The task is to find which of 11 crystals of space group P3m1 has an entropy at 298 K of 45 J/(K·mol of atoms), within 1 J/(K·mol of atoms). The entropy at 298 K is calculated for one candidate at a time with PET-OMAD-S in UPET. Earlier calculations give the mean nearest-neighbour distance of each candidate, listed below.

| candidate | mean nearest-neighbour distance (Å) |
|---|---|
| SrGaSnH | 2.177 |
| MoSi3C4 | 1.899 |
| CaGaSnH | 2.146 |
| AlGa2N3 | 1.919 |
| Al2InN3 | 1.925 |
| AlIn2N3 | 2.028 |
| MgZnSeS | 2.418 |
| Ga2AsP | 2.382 |
| Al4Sb3As | 2.586 |
| ZnCdTe2 | 2.682 |
| BaGaSnH | 2.203 |

The choice of candidate follows a trend from earlier results for crystals of space group P3m1: where the mean nearest-neighbour distance is larger, the entropy at 298 K is mostly higher as well. For AlGa2N3, the first candidate, the result is 15 J/(K·mol of atoms). The result is too low, so the next candidate has a larger mean nearest-neighbour distance: ZnCdTe2, with 2.682 Å. It gives 45 J/(K·mol of atoms). This crystal meets the target of 45 J/(K·mol of atoms), found after two runs.